Mean nearest-neighbour distance across crystals that contain carbon: finding a crystal with a set value

We are given 8 crystals that contain carbon and need one with a mean nearest-neighbour distance of 2.215 Å, to within 0.006 Å. Candidates are calculated one by one using PET-MAD-S 1.6 in UPET 0.3.1.

We start from the mean atomic mass, which is known for all candidates:

```
candidate  structure  mean atomic mass (u)
Tl4TeC2S         R3m                125.15
Si12Ge3C          R3                 35.43
Zr3C2       P6_3/mmc                 59.54
Mo2Si3C5        Imm2                 33.62
TaSi3Ge3C         Cm                 61.89
ZrMoC           P31m                 66.39
Si4C           I-4m2                 24.87
ZrTa3C4         R-3m                 85.26
```

Among crystals that contain carbon, earlier results show that the mean nearest-neighbour distance is mostly larger where the mean atomic mass is higher. This rule guides the search.

The first candidate is Tl4TeC2S, whose mean nearest-neighbour distance comes out as 2.403 Å. Too high, then. Next is ZrMoC, whose mean atomic mass of 66.39 u is lower, and it yields 2.186 Å. By a straight line through the two latest results, the target lies near a mean atomic mass of 74.24 u. Trying ZrTa3C4 (85.26 u) gives 2.251 Å. Taken together, the results so far and the rule that guided the search place the wanted crystal at a mean atomic mass between 66.39 u and 85.26 u. None of the untried candidates falls in that interval, so the search ends here without a match. The closest result was that of ZrMoC, at 2.186 Å.